Our question is simple to state: what biaxial strain in the (111) plane brings the density of Si4Ge3C (P-43m) to 3.87 g/cm³, to within 0.01 g/cm³? Calculations with PBEsol in GPAW will tell us. Runs are available at 0, +1, +2 and +3 % and at no other settings.

Starting at 0 %, the calculation returns 3.93 g/cm³. The result is too high, and stretching a crystal usually lowers its density. Following that, we choose +2 % for the next run and obtain 3.81 g/cm³.

The straight line through our last two points crosses the target near +1.0 %. Running at +1 %, the closest setting, gives 3.87 g/cm³. This is within the tolerance of the target, so the search ends here after three runs.